For HfO2 (Pca2_1), the pressure is varied until the volume per atom reaches 10.93 Å³ within 0.02 Å³. Each run is an r2SCAN calculation in VASP. Results are available for 0, 2.5, 5, 7.5 and 10 GPa, and nowhere in between.

The first run, at 7.5 GPa, gives 10.65 Å³. So far the result is too low, and pressure lowers the volume per atom. This points to 2.5 GPa as the next setting. It gives 10.86 Å³. By a linear estimate from the last two runs, the target lies at about 0.8 GPa. Running at 0 GPa, the nearest available setting, gives 10.98 Å³. No setting meets the tolerance. The target of 10.93 Å³ lies between the results for 0 GPa and 2.5 GPa, which are neighbouring settings, but neither is close enough. The closer one is 0 GPa, with 10.98 Å³. A straight line between the two results reaches the target at about 1.0 GPa.